Using WC in SIESTA, we seek the biaxial strain in the (001) plane for which the volume per atom of MgZnTeSe (Pmm2) comes to 28.298 Å³, allowing a tolerance of 0.010 Å³. Because the runs could be performed only at 0, +0.5, +1 and +1.5 %, the search for the wanted value is restricted to these settings.

At +1.5 %, the initial run gives 28.388 Å³. The value so far was too high. Because stretching a crystal usually gives it more volume, the next run used +0.5 %, which gave 28.204 Å³. Drawing a straight line through the last two results places the target near +1.01 %. The run at +1 %, the nearest possible setting, gives 28.299 Å³. That is close enough to the target of 28.298 Å³, and the search is complete after three runs.